**Search over biaxial strain in the (0001) plane for a target minimum optical phonon frequency in Al3InO6 (R3)**

Sought here is the biaxial strain in the (0001) plane that gives Al3InO6 (R3) a minimum optical phonon frequency of 182 cm⁻¹ within 1 cm⁻¹. The values come from PBEsol in VASP. At settings other than -2, -1, 0, +1 and +2 %, no runs can be done.

With 0 % as the starting point, the value is 176 cm⁻¹.

With the value below target and no direction yet known, a run at -2 % follows and yields 182 cm⁻¹. The target of 182 cm⁻¹ is met within the tolerance, and the search is complete after two runs.